Among 12 crystals that contain aluminium, we seek one whose minimum direct gap is 1.00 eV, to within 0.10 eV. Each candidate is calculated in turn with TASK, using VASP 6.6.1. It should be mentioned that the crystal structures had been relaxed with r2SCAN before these values were calculated.

We have at our disposal the mean atomic mass of each candidate, listed in the table below.

| candidate | structure | mean atomic mass (u) |
|---|---|---|
| AlIn3As2P2 | R3m | 72.90 |
| AlGa4Sb5 | I-4m2 | 91.47 |
| ScAl5N6 | P-4m2 | 21.99 |
| AlIn2AsP2 | Cm | 65.58 |
| AlIn5As2P4 | P3m1 | 72.90 |
| Al2InSbP2 | Cm | 58.75 |
| AlGa5As2P4 | P3m1 | 54.11 |
| AlGa3Sb3P | Pmm2 | 79.05 |
| La2AlInO6 | R-3 | 51.56 |
| Al4PN3 | Pm | 22.62 |
| NbAlO4 | P2/c | 30.65 |
| Al3SbAs2 | I-4m2 | 58.76 |

Earlier results for crystals that contain aluminium show that those with a higher mean atomic mass mostly have a smaller minimum direct gap. This guides the choice of the next candidate. We begin with La2AlInO6, for which the calculation gives 5.89 eV. The value lies above the target, which points to a crystal with a higher mean atomic mass. For AlGa4Sb5, with 91.47 u, the result is 1.00 eV. This meets the requirement, and the search is complete after two runs.